# Finding a crystal with a chosen minimum direct gap among crystals that contain phosphorus

This section searches 14 crystals that contain phosphorus for a minimum direct gap of 0.454 eV, with a tolerance of 0.050 eV. The minimum direct gap is calculated for each candidate in turn, with PBEsol in SIESTA. All structures used here had previously been relaxed with PBE. The table below gives the mean atomic mass of every candidate, which is known in advance.

```json
[
  {"candidate": "GaP (zinc blende)", "mean atomic mass (u)": 50.3},
  {"candidate": "GaAlP2 (Pmn2_1)", "mean atomic mass (u)": 39.7},
  {"candidate": "Ga3In2P5 (I-4m2)", "mean atomic mass (u)": 59.4},
  {"candidate": "GaAlP2 (P3m1)", "mean atomic mass (u)": 39.7},
  {"candidate": "AlGa4P5 (I-4)", "mean atomic mass (u)": 46.1},
  {"candidate": "Ti2AlPt2P (R3m)", "mean atomic mass (u)": 90.6},
  {"candidate": "Ti2AlNi2P (R3m)", "mean atomic mass (u)": 45.2},
  {"candidate": "Ti2AlPd2P (R3m)", "mean atomic mass (u)": 61.1},
  {"candidate": "In5AsP4 (Imm2)", "mean atomic mass (u)": 77.3},
  {"candidate": "Li4Zn4AsP3 (P-43m)", "mean atomic mass (u)": 38.1},
  {"candidate": "Ga4As3P (R3m)", "mean atomic mass (u)": 66.8},
  {"candidate": "Al5As4P (I-4m2)", "mean atomic mass (u)": 46.6},
  {"candidate": "AlGa5P6 (P3m1)", "mean atomic mass (u)": 46.8},
  {"candidate": "Ga5As4P (R3m)", "mean atomic mass (u)": 67.9}
]
```

Earlier results for crystals that contain phosphorus show that those with a higher mean atomic mass mostly have a smaller minimum direct gap. This guides the choice of the next candidate.

Starting with GaAlP2 (Pmn2_1), the minimum direct gap comes out at 1.446 eV. The result is above the target. The next candidate, Ga4As3P, has a higher mean atomic mass of 66.8 u and gives 0.475 eV. That matches the target of 0.454 eV, and the search stops with this crystal.